Searching crystals of space group Pm-3m for a given Debye temperature

Which of 11 crystals of space group Pm-3m has a Debye temperature of 198.9 K, within 10.0 K? The Debye temperature was calculated for one candidate at a time with PBEsol in VASP 6.6.1.

The mean atomic mass is available for all candidates and is tabulated here.

| candidate | mean atomic mass (u) |
|---|---|
| Sr3SnO | 80 |
| Mg3PbS4 | 51 |
| Mg3CdO4 | 31 |
| Li8Te3S | 39 |
| La4AsN3 | 84 |
| La3ScP4 | 73 |
| Sr3PbTe4 | 123 |
| ZnNi3C | 51 |
| K4HI3 | 67 |
| MgPb3Se4 | 120 |
| Mg4Te3S | 64 |

Earlier results for crystals of space group Pm-3m show that those with a higher mean atomic mass mostly have a lower Debye temperature. This tendency guides the choice of the next candidate.

A first calculation on Sr3SnO yields 308.7 K. The value lies above the target. MgPb3Se4, whose mean atomic mass is higher at 120 u, is therefore calculated next and gives 226.1 K. As the result exceeds the target, the search moves to a higher mean atomic mass. The next candidate, Sr3PbTe4 (123 u), yields 193.1 K. This is the crystal that was looked for, and the search concludes after three runs.